### Target volume per atom of VWN2 (Pmm2): determination of the required strain along [001] under uniaxial stress

Sought is the strain along [001] under uniaxial stress at which VWN2 (Pmm2) has a volume per atom of 9.275 Å³, within 0.007 Å³. Calculations with r2SCAN in GPAW 26.7.0 are used. Runs are restricted to -2.4, -1.6, -0.8 and 0 %, and no other settings can be used.

Starting at 0 %, the result is 9.417 Å³. It is known that stretching a crystal usually gives it more volume. With the current value too high, -1.6 % was therefore chosen next, and 9.324 Å³ was obtained. The linear estimate based on the last two runs is -2.44 %. Taking the nearest available setting, -2.4 %, yields 9.278 Å³. This result lies within the tolerance of the target value, so no further runs were made.